The task is to find the shear strain between [100] and [010] at which the band gap of GaInN2 (Cm) reaches 0.391 eV, within 0.006 eV. We answer it with PBE+D3(BJ) calculations in SIESTA. Here the available settings are 0, +1.8, +3.6 and +5.4 %, and results exist for no others.

A first calculation at +3.6 % yields 0.348 eV. This is too low, and with a single run it is not clear which way to go, so a second run is made at +5.4 %. It gives 0.301 eV.

A straight line through the last two runs reaches the target at about +2.0 %. The nearest available setting is +1.8 %, which gives 0.394 eV. With this result inside the tolerance, the search is finished.

For reference, all of these runs are collected in the following table in the order they were made.

| strain (%) | band gap (eV) |
|---|---|
| 3.6 | 0.348 |
| 5.4 | 0.301 |
| 1.8 | 0.394 |